We look for the thickness of a film with (110) faces that brings the density of states near the Fermi level of Al4Ni3Pt (P4/mmm) to 0.467 states/eV per atom, to within 0.010 states/eV per atom, with LDA calculations run in SIESTA 5.4.2. All crystal structures had been relaxed with PBEsol before these calculations. Runs can be done only at 4.1, 6.1, 8.2 and 10.2 Å.

We start at 8.2 Å and obtain 0.422 states/eV per atom. That is too low, and one run does not show which way to go, so a second run follows at 6.1 Å: 0.466 states/eV per atom. That meets the target 0.467 states/eV per atom within the tolerance. Search complete after two runs.